**Finding the pressure that gives ScPb2PS6 (Fm-3m) a target density of states near the Fermi level**

Runs with optB86b-vdW in VASP are to find the pressure at which the density of states near the Fermi level of ScPb2PS6 (Fm-3m) is 0.45 states/eV per atom, within 0.01 states/eV per atom. Choice of setting is restricted to 0, 2, 4 and 8 GPa.

Run 1, at 0 GPa, gives 0.48 states/eV per atom. Value too high at the extreme setting of the first run. That leaves settings on one side only. Next: 4 GPa, giving 0.42 states/eV per atom. A straight line through the last two results points to about 2.0 GPa. 2 GPa is the nearest setting and gives 0.45 states/eV per atom. The target of 0.45 states/eV per atom is met within tolerance, so the search stops here.